**Screening crystals of three elements for a target elastic constant C11**

Using VASP with PBEsol, the elastic constant C11 is calculated for one of 13 crystals of three elements after another, until one comes within 9.00 GPa of 55.57 GPa.

The volume per atom of each candidate comes from earlier calculations and is collected in the following table.

| candidate | structure | volume per atom (Å³) |
|---|---|---|
| HfNbO4 | P-4m2 | 10.536 |
| SiCO4 | F-43m | 13.379 |
| ZnCd3Te4 | P-43m | 32.541 |
| Zn3Te2Se | P3m1 | 26.087 |
| LaZnHg2 | Heusler | 23.159 |
| VFeBi | half-Heusler | 16.746 |
| NbAl2Ir | P4/mmm | 15.040 |
| ScAlN2 | R3m | 12.354 |
| BaLiH3 | cubic perovskite | 12.181 |
| TiAlIr | I4mm | 14.684 |
| FeCoO2 | P4/mmm | 9.358 |
| LiBeSb | P4/nmm | 17.574 |
| Sr4SeS3 | Pm-3m | 27.499 |

In earlier results for crystals of three elements, the ones with a larger volume per atom mostly had a lower elastic constant C11. This serves as a guide for the search. First up is SiCO4, with a result of 240.23 GPa. Too high. Moving to a larger volume per atom, the next choice is LaZnHg2 (23.159 Å³), which yields 84.22 GPa. Drawing a straight line through the two latest results, the target should lie near a volume per atom of 24.955 Å³. The closest remaining candidate is Zn3Te2Se (26.087 Å³), which yields 92.66 GPa. The result for Zn3Te2Se moved away from the target, against the rule of thumb, so the volume per atom is not all that counts. The search goes on. Since the result is above the target, a crystal with a larger volume per atom comes next. Sr4SeS3, at 27.499 Å³, gives 118.38 GPa. With Sr4SeS3, the result went the wrong way. The volume per atom alone does not decide the outcome, and the search carries on. To bring the value down, a crystal with a larger volume per atom is needed. ZnCd3Te4, with a volume per atom of 32.541 Å³, gives 56.82 GPa. That is close enough to 55.57 GPa, which makes this the crystal the search was after.